Volume per atom of Sc4Al3GaN8 (Pm) as a function of strain along [100] under uniaxial stress

Question: at which strain along [100] under uniaxial stress does the volume per atom of Sc4Al3GaN8 (Pm) reach 10.08 Å³, within 0.01 Å³? The answer is obtained from PET-OMAD-S calculations in UPET. Calculations are available only at -2, -1, 0, +1 and +2 %.

Run 1: 0 %, result 9.96 Å³.
The result is too low. The next setting, +2 %, was taken on the side indicated by the fact that stretching a crystal usually gives it more volume. It gave 10.08 Å³.
This is within the tolerance of the target, and the search ends.